Screening crystals that contain arsenic for a given density

The task is to find, among 14 crystals that contain arsenic, a crystal whose density is 6.03 g/cm³ within 0.10 g/cm³. Calculations with PET-OMat-S in UPET treat one candidate after another. For every candidate, the mean atomic mass is known in advance:

```
candidate	structure	mean atomic mass (u)
TaAs	rock salt	128
Ga3AlAs4	Cc	67
ScAlIn4As5N	P3m1	77
Li4CuAgAs2	R3m	44
AlIn3BiAs3	R3m	101
Al5SbAs3P	Cm	51
LaAs	rock salt	107
GaIn2As2P	I-4m2	80
Sc2AsPO8	I-4m2	27
Al5GaAs2N4	P31m	34
Al3In3SbAs3P2	P31m	69
Cd2BiAsTe6	P31m	127
GaInBiAs	R3m	117
In7AsP6	Imm2	76
```

For crystals that contain arsenic, previous calculations show a trend: the mean atomic mass and the density mostly rise together. A higher mean atomic mass therefore suggests a higher density.

We begin with Li4CuAgAs2. Its density comes out as 4.97 g/cm³. To raise the result, we choose Ga3AlAs4, whose mean atomic mass of 67 u is higher. The calculation gives 4.69 g/cm³. The result for Ga3AlAs4 moved away from the target, against the rule of thumb. So the mean atomic mass is not all that counts, and the search continues. To raise the result, we choose GaIn2As2P, whose mean atomic mass of 80 u is higher. The calculation gives 4.99 g/cm³. Based on a straight line through the last two values, the target lies at a mean atomic mass of approximately 125 u. The closest candidate not yet calculated is Cd2BiAsTe6, at 127 u, and its result is 6.49 g/cm³. A straight line through the last two results puts the target at a mean atomic mass of about 113 u. Of the remaining candidates, GaInBiAs comes nearest, with 117 u, and it gives 6.16 g/cm³. The last two results, joined by a straight line, reach the target at a mean atomic mass of about 113 u. Next comes LaAs, the closest left at 107 u, which gives 5.97 g/cm³. This crystal is therefore the one sought, and the search ends after six runs.